We determine the biaxial strain in the (0001) plane at which GaInN2 (P3m1) has a mean nearest-neighbour distance of 1.9999 Å. The tolerance is 0.0010 Å. Calculations use PBEsol as implemented in VASP. Calculations are available only at -2, -1, 0, +1 and +2 %.

Our first run uses 0 % and returns 1.9929 Å. The result to date is too low. The next step follows from the fact that stretching a crystal usually moves its atoms apart. Setting +2 % gives 2.0073 Å. A linear estimate from the last two runs points to about +1.0 %. We run the closest available setting, +1 %. This yields 2.0001 Å. It matches 1.9999 Å within the tolerance. The search ends after three runs.